### CdS (wurtzite): setting the lattice parameter a by share of Cd replaced by Hg

For CdS (wurtzite), the lattice parameter a depends on share of Cd replaced by Hg. Which value gives 4.1266 Å, within 0.0008 Å? Stillinger-Weber calculations in LAMMPS 22 Jul 2025 decide. Each run must use one of the listed settings. These are 0, 33.3, 50, 83.3 and 100 %.

The first run, at 83.3 %, gives 4.1397 Å. Above target. To learn which way to move, a second run is made at 33.3 %. It gives 4.1317 Å. Draw a straight line through the last two results. It hits the target at about 1 %. We run the nearest setting, 0 %, and get 4.1260 Å. The result matches 4.1266 Å within the tolerance. We stop here.